We have 15 crystals that contain lithium, and we want the one whose density comes to 12.7 g/cm³, give or take 0.2 g/cm³. Each candidate gets its own PBEsol calculation in VASP 6.6.1. The mean atomic mass is known for each crystal on the list:

| candidate | mean atomic mass (u) |
|---|---|
| LiGa2Cd (P2/m) | 64.7 |
| Li2ScInO4 (P-3m1) | 29.7 |
| LiIr (WC type) | 99.6 |
| Li2PtF6 (P4_2/mnm) | 35.9 |
| LiTaSe3 (R-3c) | 85.0 |
| Li2HgSn (F-43m) | 83.3 |
| LiTiTe2 (P-3m1) | 77.5 |
| CsLiMoO4 (F-43m) | 42.8 |
| Li2MoGeSe6 (R-3) | 65.6 |
| LiLaO2 (P6_3/mmc) | 44.5 |
| LiFeO2 (C2/m) | 23.7 |
| Na3LiAgBr2Cl3 (Imm2) | 45.0 |
| Li3Co2AuO6 (C2/m) | 36.0 |
| Li4GaAu2P (R3m) | 65.3 |
| Li4SiO4 (P-1) | 13.3 |

We can use a trend from earlier results: among crystals that contain lithium, the mean atomic mass and the density mostly rise together. So when the density should be higher, we pick a candidate whose mean atomic mass is higher.

The first candidate is Li4GaAu2P, which gives 7.7 g/cm³. This is below the target. The next crystal is LiIr, whose mean atomic mass of 99.6 u is higher. It gives 12.6 g/cm³. This is the crystal we were looking for, so the search ends here.